Target: lattice parameter c = 6.70 Å ± 0.04 Å. Candidates: 11 crystals of space group C222 that contain tungsten. Method: MACE-MPA-0 in MACE 0.3.16, one candidate per run.

Known mean atomic mass of the candidates:

| candidate | mean atomic mass (u) |
|---|---|
| Ti2WGe6 | 79.5 |
| Hf2TiWO8 | 59.7 |
| WMo2Si6 | 60.5 |
| Ta4W4SiCN4 | 111.1 |
| Ti2Al4W3 | 83.9 |
| Hf3WO8 | 70.6 |
| Ta2WSi6 | 79.4 |
| W2MoSi6 | 70.2 |
| Al4Cu2W3 | 87.4 |
| Al4Ni2W3 | 86.3 |
| Hf2WMoSi8 | 71.8 |

Earlier results for crystals of space group C222 that contain tungsten show that those with a higher mean atomic mass mostly have a larger lattice parameter c. This guides the choice of the next candidate. Starting with Hf3WO8, the calculated lattice parameter c is 5.71 Å. Since the value lies below the target, Al4Cu2W3 is chosen for its higher mean atomic mass of 87.4 u. It yields 6.69 Å. This is the crystal sought. The search is complete after two runs.